It is to be found which of 14 crystals of space group Fm-3m reaches a band gap of 2.036 eV to within 0.100 eV. For this, LDA calculations in Elk are run on one candidate at a time. Before the values were calculated, the structures were relaxed with PBEsol. Known values of the mean atomic mass are available for every candidate, as listed here.

| candidate | mean atomic mass (u) |
|---|---|
| Ba2YTaO6 | 64.05 |
| Na2LiTlF6 | 37.13 |
| K2TeCl6 | 46.50 |
| Cs2TeCl6 | 67.35 |
| Ba2TaAlO6 | 57.86 |
| Rb2SnBr6 | 85.45 |
| Na6BrClO2 | 28.53 |
| Rb2SnCl6 | 55.82 |
| LaAg3 | 115.63 |
| CuW3 | 153.77 |
| AlCu3 | 54.41 |
| Ba6GeSnO2 | 104.73 |
| AlW3 | 144.63 |
| Rb2LaAgCl6 | 63.04 |

Earlier results for crystals of space group Fm-3m show that those with a higher mean atomic mass mostly have a smaller band gap. This trend is used to guide the choice of candidates.

1. A first calculation was made for Ba2TaAlO6, giving 3.593 eV.
2. Since the result was too high, Ba6GeSnO2 was chosen next for its higher mean atomic mass of 104.73 u. A value of 0.000 eV was obtained.
3. A straight line through the last two results puts the target at a mean atomic mass of about 78.17 u. Of the remaining candidates, Rb2SnBr6 comes nearest (85.45 u), and it gave 0.975 eV.
4. A linear estimate from the last two results places the target near a mean atomic mass of 64.47 u. The closest remaining candidate is Ba2YTaO6, at 64.05 u, for which 3.390 eV was obtained.
5. Drawing a straight line through the last two results gives a mean atomic mass of about 76.05 u for the target. Among those left, Cs2TeCl6 (67.35 u) is nearest, and it yielded 2.490 eV.

The search has been concluded without a match. On the basis of the results obtained so far and the rule used to guide the search, the wanted crystal is expected to have a mean atomic mass between 67.35 u and 85.45 u, but none of the untried candidates falls in that range. The closest result, 2.490 eV, was obtained for Cs2TeCl6.